At which biaxial strain in the (100) plane does the mean nearest-neighbour distance of HfTi7N8 (P2/m) come to 2.0691 Å, within 0.0003 Å? This is determined here by calculations with GFN1-xTB, carried out in tblite. Only the settings -1.5, -1, -0.5 and 0 % were available for the runs.

A first calculation at 0 % returns 2.0699 Å. At this point the result is too high. It is known that stretching a crystal usually moves its atoms apart. This points the search toward -0.5 %, where the value is 2.0692 Å. The value is close enough to the target, and the search ends after two runs.